Among 13 crystals of space group I-4m2, the task is to find one with a minimum direct gap of 3.9 eV, within 0.2 eV. The minimum direct gap is calculated with r2SCAN+D3(BJ)-ATM in the unnamed plane-wave code, one candidate at a time.

The following table gives the volume per atom of the candidates, based on earlier calculations.

```
candidate,volume per atom (Å³)
Ga3SbAs2,24.4
TiGeO4,10.9
Ga3Sb2As,26.4
Ga3Sb2P,25.4
TiSiO4,10.0
ZrTiO4,12.8
Zn2CdTe3,30.3
ZrHfO4,14.1
Li2MgZrO4,9.8
LaTaSi2O8,11.7
Zr2SiGeO8,11.3
TiSnO4,12.6
HfTiSi2S8,19.9
```

Since earlier results for crystals of space group I-4m2 mostly pair a larger volume per atom with a smaller minimum direct gap, the volume per atom of each candidate serves as a guide to its minimum direct gap. A first calculation for TiSiO4 gives a minimum direct gap of 2.8 eV. The result is below the target. We therefore move to a crystal with a smaller volume per atom, namely Li2MgZrO4 (9.8 Å³), which gives 3.9 eV. This crystal meets the requirement, and the search ends here.